The mean nearest-neighbour distance of TaCu3S4 (P-43m) as a function of biaxial strain in the (110) plane

The task is to find the biaxial strain in the (110) plane that brings the mean nearest-neighbour distance of TaCu3S4 (P-43m) to 2.3181 Å within 0.0007 Å. To this end, calculations were performed with PET-MAD-S 1.6 in UPET. Only the settings -3, -1.5, 0, +1.5 and +3 % are open to calculation in the present work.

The initial run was made at +1.5 % and produced 2.3254 Å. The value obtained so far is too high. Since stretching a crystal usually moves its atoms apart, the next run was made at −1.5 %, which gives 2.3180 Å. This lies within the tolerance of the target, and the search is concluded after two runs. Between the runs, an interpolation places the exact value of 2.3181 Å at about −1.46 %.